The target is an effective hole mass of 0.294 mₑ, within 0.020 mₑ. The candidates are 9 crystals that contain sulfur. Each is calculated in turn with PBEsol+SOC in GPAW. The geometry of each crystal was first relaxed with PBEsol. The minimum direct gaps below are taken from earlier calculations, one per candidate.

| candidate | minimum direct gap (eV) |
|---|---|
| Cd2SeS (P3m1) | 0.5 |
| GeS2 (I-42d) | 2.6 |
| MgCd3Se2S2 (Cmm2) | 1.1 |
| Li3NbTe3S (R3m) | 1.9 |
| ZnCd3Se2S2 (Cmm2) | 0.7 |
| Zn2SeS (P3m1) | 1.3 |
| Mg2SeS (P3m1) | 2.6 |
| Li3VTe3S (R3m) | 1.1 |
| MgS (rock salt) | 3.7 |

For crystals that contain sulfur, minimum direct gaps and effective hole masses mostly rise together in earlier results. So a larger minimum direct gap points to a larger effective hole mass. The choice follows this rule.

The first calculation is for Mg2SeS. It yields 0.631 mₑ.

Too high. The next candidate needs a smaller minimum direct gap. We take Zn2SeS, at 1.3 eV. The result is 0.302 mₑ.

This crystal fits. The search is complete after two runs.